## Choice of the biaxial strain in the (0001) plane for a wanted maximum zone-centre phonon frequency without LO shift in HfRe2 (P6_3/mmc)

The maximum zone-centre phonon frequency without LO shift of HfRe2 (P6_3/mmc) is to be brought to 279.3 cm⁻¹, within 1.0 cm⁻¹. The required biaxial strain in the (0001) plane is found by runs with SevenNet-l3i5, done in SevenNet. No settings other than -0.75, 0, +0.75 and +1.5 % can be used for the runs.

First, 0 % is tried. It gives 271.2 cm⁻¹. This result is too low. To find the direction, a second run is needed. At +1.5 %, it gives 259.4 cm⁻¹. From a linear estimate, the target is expected near -1.03 %. So -0.75 % is used, as the closest setting. The result is 278.9 cm⁻¹. The target of 279.3 cm⁻¹ is therefore reached within the tolerance. The search stops here.

The table below lists each run from the text above. The order is that in which the runs were made.

\begin{tabular}{lr}
\hline
strain (\%) & max. phonon at Γ, no LO shift (cm⁻¹) \\
\hline
0 & 271.2 \\
1.5 & 259.4 \\
-0.75 & 278.9 \\
\hline
\end{tabular}